# Screening crystals that contain nitrogen for a target effective hole mass

One candidate at a time, the effective hole mass of 8 crystals that contain nitrogen is calculated with PBEsol+D3(BJ) in GPAW 26.7.0 until one comes to 0.37 mₑ within 0.02 mₑ.

Below is the band gap of each candidate, taken from earlier calculations.

| candidate | band gap (eV) |
|---|---|
| ZnSiN2 (R3m) | 0.784 |
| Al2GaN3 (Cmc2_1) | 3.369 |
| Al2GaB3As3N3 (P-62m) | 0.444 |
| GaN (wurtzite) | 1.840 |
| B4PN3 (P-6m2) | 0.410 |
| Al5GaN6 (P31m) | 3.751 |
| AlGa2N3 (Cmc2_1) | 2.628 |
| AlGa2B3As3N3 (P-62m) | 0.452 |

The choice is guided by earlier results for crystals that contain nitrogen: where the band gap is larger, the effective hole mass is mostly larger too.

Starting with Al5GaN6, the calculated effective hole mass is 0.64 mₑ. Too high, so the search moves to a smaller band gap and takes GaN, with 1.840 eV. The result is 0.38 mₑ. Close enough to 0.37 mₑ, so this crystal is the one looked for.